At which pressure does PtTeSe (P3m1) have a volume per atom of 21.27 Å³, within 0.03 Å³? The calculations below, done with PBE+D3(BJ) in GPAW, answer this. The setup allows runs at 0, 0.5, 1, 1.5 and 2 GPa and at no other settings.

Starting at 0 GPa gives 21.67 Å³. The value so far is too high. Since pressure lowers the volume per atom, the next run was 1 GPa, which gave 21.39 Å³. The linear estimate from the last two runs is about 1.43 GPa. The closest setting available is 1.5 GPa, giving 21.26 Å³. That is within the tolerance of the target, so the search ends here.